Target: elastic constant C33 of 133.15 GPa, tolerance 10.00 GPa, among 12 crystals that contain indium. Elastic constant C33 is computed per candidate, using PBEsol in CP2K.

Earlier calculations supply mean nearest-neighbour distance for all candidates, listed below.

| candidate | structure | mean nearest-neighbour distance (Å) |
|---|---|---|
| AlInSbP | P3m1 | 2.5747 |
| AlInTe3 | P6_3/mmc | 2.8001 |
| AlIn2Sb3 | P-3m1 | 2.9563 |
| In2Ni3PBr | R3m | 2.3404 |
| InAlN2 | P4/mmm | 2.2182 |
| GaInN2 | P4/mmm | 2.2471 |
| AlIn2AsP2 | P3m1 | 2.4867 |
| AlInSe3 | P6_3/mmc | 2.5695 |
| Al2GaInO6 | P-3m1 | 1.9247 |
| In3IBr2 | P-6m2 | 3.2815 |
| InSb | wurtzite | 2.8453 |
| In3SbAs2 | P3m1 | 2.6861 |

Guide for the selection: in earlier results for crystals that contain indium, mean nearest-neighbour distances and elastic constants C33 mostly move in opposite directions.

Run 1, GaInN2: 300.68 GPa. Result too high. Next candidate AlInTe3, mean nearest-neighbour distance 2.8001 Å, larger than before. Result 95.40 GPa. A straight line through the last two results puts the target at a mean nearest-neighbour distance of about 2.6984 Å. Closest remaining: In3SbAs2 (2.6861 Å), giving 90.55 GPa. In3SbAs2 breaks the rule of thumb. Other factors besides mean nearest-neighbour distance matter here. Result too low. Next candidate AlInSbP, mean nearest-neighbour distance 2.5747 Å, smaller than before. Result 114.93 GPa. The last two points, joined by a straight line, reach the target at mean nearest-neighbour distance ≈ 2.4914 Å. Next AlIn2AsP2 (2.4867 Å): 127.52 GPa. That matches the target of 133.15 GPa, so this crystal is the answer. Search closed after five runs.